## The density across crystals that contain tungsten: locating a target value

We search 12 crystals that contain tungsten for one with a density of 16.452 g/cm³ within 0.400 g/cm³, calculating density with PBEsol in VASP for one candidate at a time. The following table lists the known mean atomic mass of each candidate.

| candidate | structure | mean atomic mass (u) |
|---|---|---|
| Ti3Al2W3 | R32 | 93.6 |
| Ti3W4 | I4mm | 125.6 |
| CrW2O9 | Cmmm | 47.0 |
| TaWMoC3 | R3 | 82.8 |
| HfTiVWO8 | Pm | 49.1 |
| TiWSi4 | P4/nmm | 57.3 |
| Ta2WCN2 | P3m1 | 97.6 |
| MgCuW2O8 | P2 | 48.6 |
| RhW | P4/mmm | 143.4 |
| HfW2O6 | C2 | 71.4 |
| HfTa2W2C5 | C2/m | 96.8 |
| Ta2WCN2 | Pm | 97.6 |

For crystals that contain tungsten, a higher density is mostly found together with a higher mean atomic mass, according to earlier results. Candidates are chosen accordingly.

Initial candidate: HfTa2W2C5, with 14.787 g/cm³. The result is too low. Next is a crystal with a higher mean atomic mass: Ta2WCN2 (P3m1), with 97.6 u. It gives 15.321 g/cm³. The value falls short of the target. Ti3W4, whose mean atomic mass is higher at 125.6 u, is calculated next. It gives 12.982 g/cm³. The value for Ti3W4 does not follow the expected dependence on mean atomic mass. The search proceeds with the remaining candidates. Since the result falls short of the target, the next candidate should have a higher mean atomic mass. RhW, at 143.4 u, is selected and yields 16.454 g/cm³. As this result lies within tolerance of the target value, this crystal is the one sought.